## Dependence of the effective hole mass of W3MoSe8 (Pmm2) on pressure

At which pressure does the effective hole mass of W3MoSe8 (Pmm2) equal 0.759 mₑ, within 0.007 mₑ? PBEsol calculations in CP2K are used to answer this. The geometries were taken from earlier relaxations with PBE+D3(BJ). Runs are available at 0, 1.5, 3 and 6 GPa and at no intermediate or further settings.

The first run, at 0 GPa, gives 0.844 mₑ.

The first run used a setting at one end of the available range, and the result was too high. Only settings on one side are therefore left, and 3 GPa was run next. It gave 0.755 mₑ.

This meets the target within the tolerance. The search stops here, with two runs made in total.

Interpolated between the calculated points, the setting for exactly 0.759 mₑ is about 2.87 GPa.